This search aimed to find, among 9 crystals with the rock-salt structure, one whose elastic constant C44 came within 6.00 GPa of 119.85 GPa. Each candidate was calculated in turn with optB88-vdW using VASP. Values of the mean nearest-neighbour distance for all candidates came from earlier calculations and are shown below.

```
candidate  mean nearest-neighbour distance (Å)
YN                                       2.447
ScN                                      2.252
HfB                                      2.418
InN                                      2.351
LaBi                                     3.320
TiN                                      2.123
HfC                                      2.324
YBi                                      3.158
ScBi                                     3.007
```

Earlier results for crystals with the rock-salt structure showed that those with a larger mean nearest-neighbour distance mostly had a lower elastic constant C44, and this guided the choice of candidates. The first candidate was ScN, whose elastic constant C44 came out as 167.48 GPa. The result was too high. A candidate with a larger mean nearest-neighbour distance was therefore chosen, YN at 2.447 Å, and it gave 124.54 GPa. This crystal met the target within the tolerance, which concluded the search after two runs.